For Mg3Zn2CdSe3S3 (P31m) we ask which strain along [0001] under uniaxial stress gives a volume per atom of 23.517 Å³ within 0.020 Å³. The answer comes from a series of PBEsol calculations carried out in the unnamed code. We can only run the calculation at the following settings: -2.4, -1.2, 0, +1.2 and +2.4 %.

We begin with 0 %, which gives 23.385 Å³.

At this point the value is too low. Recall that stretching a crystal usually gives it more volume. Following this, we move to +1.2 %, which gives 23.504 Å³.

Since this lies within the tolerance, we stop here.